## Finding the biaxial strain in the (100) plane that gives As3N5 (Imm2) a set density

We want the biaxial strain in the (100) plane at which the density of As3N5 (Imm2) reaches 5.1 g/cm³, within 0.1 g/cm³. r2SCAN calculations in VASP 6.6.1 answer this. Our data set gives results at -2.4, -1.2, 0, +1.2 and +2.4 % only.

We begin with 0 %. This gives 5.4 g/cm³. Our current result is too high. Because stretching a crystal usually lowers its density, we choose +1.2 % next. That run gives 5.3 g/cm³.

The linear estimate from the last two runs is about +3.6 %. The nearest setting we can use is +2.4 %. The result is 5.1 g/cm³. This is close enough. We end the search here.